# Which strain along [11-20] under uniaxial stress brings MgCdS2 (R-3m) to the target mean nearest-neighbour distance?

Here we search for the strain along [11-20] under uniaxial stress at which the mean nearest-neighbour distance of MgCdS2 (R-3m) equals 2.662 Å to within 0.001 Å, using PBE in VASP. We can only run the calculation at -2.4, -1.6, -0.8 and 0 %.

To begin with, we calculate at -0.8 % and get 2.653 Å. So far the result is too low. We know that stretching a crystal usually moves its atoms apart, and that points the search toward 0 %. The run with 0 % gave 2.662 Å. That is inside the tolerance for a target of 2.662 Å, so we stop after two runs.